Screening crystals with the half-Heusler structure for a target density

Calculations with r2SCAN in VASP 6.6.1 are run on 14 crystals with the half-Heusler structure in turn. The aim is a density of 6.044 g/cm³. The tolerance is 0.300 g/cm³. The search uses the known mean atomic mass of each candidate, given below.

```
candidate  mean atomic mass (u)
HfRuTe                      136
NiSiAs                       54
MnAuSi                       93
MnPtP                        94
LuNiBi                      148
TiNF                         27
NiPdSi                       64
AlCoCu                       50
VIrSi                        90
CaHF                         20
CePdSn                      122
LiPtSi                       77
NbRuBi                      134
LuPtBi                      193
```

The choice of candidates is guided by earlier results for crystals with the half-Heusler structure. In these, the density is mostly higher when the mean atomic mass is higher.

The first calculation is for CePdSn. The density is 8.107 g/cm³. The target is lower than this result. The next choice is MnAuSi, whose mean atomic mass is lower, at 93 u. It gives 8.665 g/cm³. The result for MnAuSi does not follow the rule of thumb. It lies further from the target. Other factors besides the mean atomic mass matter. Since the value is too high, the next crystal needs a lower mean atomic mass. AlCoCu has a mean atomic mass of 50 u. Its calculated value is 5.836 g/cm³. This crystal is the one that was looked for. The search ends here.